Among 10 crystals of two elements, one with a maximum zone-centre phonon frequency without LO shift of 306.9 cm⁻¹, within 7.0 cm⁻¹, is sought. Calculations use PET-OMat-S in UPET, one candidate per run.

The candidates, with their known mean atomic mass:

| candidate | mean atomic mass (u) |
|---|---|
| Ag5Au4 (I4/mmm) | 147.5 |
| InIr (CsCl type) | 153.5 |
| Rh2B (Pnnm) | 72.2 |
| Co4Pd (I4/mmm) | 68.4 |
| VMn2 (CdI2 type) | 53.6 |
| Fe7Ni (Cmmm) | 56.2 |
| CdCu (Fd-3m) | 88.0 |
| PdSb4 (Ccce) | 118.7 |
| InGe (I-4m2) | 93.7 |
| TaNb (CsCl type) | 136.9 |

Earlier results for crystals of two elements mostly pair a higher mean atomic mass with a lower maximum zone-centre phonon frequency without LO shift. The next candidate is chosen on that basis.

InIr is calculated first and gives 152.8 cm⁻¹.

To raise the value, PdSb4 (mean atomic mass 118.7 u, so lower) is tried: 117.3 cm⁻¹.

For PdSb4, the result departs from the target despite its mean atomic mass. The search goes on. Co4Pd follows, chosen for its lower mean atomic mass of 68.4 u. Result: 243.7 cm⁻¹.

The value is too low. VMn2, whose mean atomic mass is lower at 53.6 u, gives 300.9 cm⁻¹.

Search complete: VMn2, with 300.9 cm⁻¹, after four runs.